Candidate search for a given mean nearest-neighbour distance among crystals that contain niobium

Target: a mean nearest-neighbour distance of 2.5935 Å, within 0.0300 Å, among 15 crystals that contain niobium. Candidates are calculated one at a time with r2SCAN+D3(BJ)-ATM in the unnamed code.

Candidates and their known mean atomic mass:

```
candidate	mean atomic mass (u)
Sr2LaNbO6 (Fm-3m)	50.30
NbSe2 (P6_3/mmc)	83.62
Ti3NbGe2 (I4mm)	63.63
NbO2 (P6_3/mmc)	41.63
NbIrRu2O8 (Imm2)	51.27
NbW (P4/mmm)	138.37
TiNbSi3Ge (C222)	49.61
LiNbO2 (P6_3/mmc)	32.96
NbMo3N4 (P4/mmm)	54.60
TiNb4CN4 (R3m)	48.75
NbWSeS3 (P3m1)	75.32
TaNbO5 (P2_1/m)	50.55
KNbO3 (C2/m)	36.00
Nb2Br7Cl (Cm)	78.06
KLiNb2O6 (R3)	32.78
```

Guide for the choice: in earlier results on crystals that contain niobium, those with a higher mean atomic mass mostly had a larger mean nearest-neighbour distance. NbO2 is calculated first: 2.0695 Å. The value is too low. NbSe2, with a higher mean atomic mass of 83.62 u, comes next and gives 2.6004 Å. This crystal satisfies the search for 2.5935 Å. Total: two runs.